Using the unnamed code and PBEsol, we look for the strain along [010] under uniaxial stress at which the calculated minimum direct gap of Ge2N2O (Cmc2_1) equals 2.931 eV, allowing a deviation of 0.005 eV. The set of possible settings is fixed: runs can be made at -2, -1, 0, +1 and +2 %, but not at any other value.

Our first run is at 0 %, and it comes out at 2.906 eV. This is too low, and from a single run we cannot tell which way to go, so we make a second run at -1 %. It gives 2.928 eV. Since the value now falls within the tolerance, no further runs are needed, and the search finishes after two runs.